**Matching a wanted density within a set of crystals that contain tin**

The aim is to find, among 13 crystals that contain tin, a crystal whose density is 5.85 g/cm³ to within 0.10 g/cm³. Candidates are calculated one after another using rigid-ion Morse in LAMMPS.

For all candidates, the mean atomic mass is available in advance, as follows.

```
candidate           structure  mean atomic mass (u)
Sr2ZrSnO6              P4/mcc                  48.1
ZrSi2SnO8                P3m1                  32.8
Si3SnO8                  Pmm2                  27.6
Ge2SnO6                  C222                  40.0
Al2SiSnO7                  Cm                  28.4
GeSn3O8                   R-3                  46.4
TiSi2SnO8                Imm2                  29.2
BaSrZrSnO6             I4/mmm                  53.1
ZrSiGeSnO8                I-4                  36.6
GeSnO4                   Immm                  42.6
Ba4CaSn5O15            P4/mmm                  56.9
CaSnO3       cubic perovskite                  41.4
BaSrZrSnO6             P4/nmm                  53.1
```

For crystals that contain tin, previous results indicate that the density is mostly higher where the mean atomic mass is higher. The choice of candidates is guided accordingly.

For the first candidate, BaSrZrSnO6 (I4/mmm), the density comes out as 6.21 g/cm³.

Since the value exceeds the target, the next candidate has a lower mean atomic mass. This is Sr2ZrSnO6 (48.1 u), which yields 5.81 g/cm³.

Since the value is sufficiently close to the target of 5.85 g/cm³, this is the crystal that was being looked for. The search required two runs.